Matching a wanted surface energy with one of the films with (001) faces that contain germanium

The task: among 9 films with (001) faces that contain germanium, find one with a surface energy of 1.98 J/m², within 0.06 J/m². Each candidate takes a PBE calculation in VASP 6.6.1, run one after another.

Earlier calculations give the mean nearest-neighbour distance of each candidate:

```
candidate      crystal structure    film  mean nearest-neighbour distance (Å)
CoNiSiGe(001)             P2_1/m  17.8 Å                                 2.30
W2Si3Ge(001)                Imma   4.0 Å                                 2.52
Ga2Ge2O7(001)               C2/c   9.3 Å                                 1.78
Ta3Si5Ge(001)                 C2  13.3 Å                                 2.57
GeO2(001)               P4_2/mnm   8.7 Å                                 1.84
GeSnO4(001)               I4_1/a  10.9 Å                                 1.88
NiGe(001)                   Pnma  11.7 Å                                 2.36
MnGe(001)                  P2_13   7.1 Å                                 2.45
NbIrGe(001)                 Pnma   7.5 Å                                 2.55
```

Earlier results for films with (001) faces that contain germanium show that those with a larger mean nearest-neighbour distance mostly have a higher surface energy. We use this to guide the choice.

Candidate one is Ta3Si5Ge(001), and its surface energy is 2.35 J/m².

To come down, we choose NiGe(001), whose mean nearest-neighbour distance is smaller, at 2.36 Å. Its result is 1.37 J/m².

From the last two results, a linear estimate gives a mean nearest-neighbour distance of about 2.49 Å. We take W2Si3Ge(001), the nearest remaining crystal at 2.52 Å, and get 1.98 J/m².

This crystal meets the target within the tolerance, and the search ends after three runs.